# Which biaxial strain in the (0001) plane puts the volume per atom of Ta2NbV3N6 (P-6) where I want it

Goal: a volume per atom of 10.8 Å³ for Ta2NbV3N6 (P-6), within 0.1 Å³, by tuning the biaxial strain in the (0001) plane. Calculations: PBEsol in VASP. For this, I am restricted to runs at 0, +1, +2 and +3 %.

Run 1 at 0 %: 10.3 Å³. Result is too low. From physics, stretching a crystal usually gives it more volume. Next I ran +2 %, and it gave 10.6 Å³. By a straight line through the last two results, the target lies at about +3.3 %. I ran the nearest setting, +3 %, and got 10.8 Å³. Close enough to 10.8 Å³. Search done.